## Identifying a crystal with a specified elastic constant C44 among crystals that contain vanadium

A search was undertaken among 9 crystals that contain vanadium for an elastic constant C44 of 119.82 GPa, within 5.00 GPa. Candidates are treated individually, with PBEsol in Quantum ESPRESSO 7.5.

Earlier calculations give the following values of the volume per atom for the candidates.

```
candidate           volume per atom (Å³)
VInFe2 (Heusler)                    12.7
ZrV2 (cubic Laves)                  15.9
ScV2BrN2 (P-6m2)                    12.6
Li2VSbO6 (R-3)                       9.8
VGaFe2 (Heusler)                    11.2
Ti2VC3 (I4/mmm)                      9.5
VPd (P4/mmm)                        13.6
VAlFe2 (Heusler)                    11.2
VGaNi2 (Heusler)                    11.7
```

Among crystals that contain vanadium, earlier results indicate that a larger volume per atom mostly goes with a lower elastic constant C44. The selection of candidates is guided accordingly.

The first candidate is VAlFe2, whose elastic constant C44 comes out as 145.60 GPa.

As the value is too high, the search moved to a larger volume per atom, taking VGaNi2 (11.7 Å³). The outcome was 119.02 GPa.

The result matches the target of 119.82 GPa, so this is the crystal that was looked for.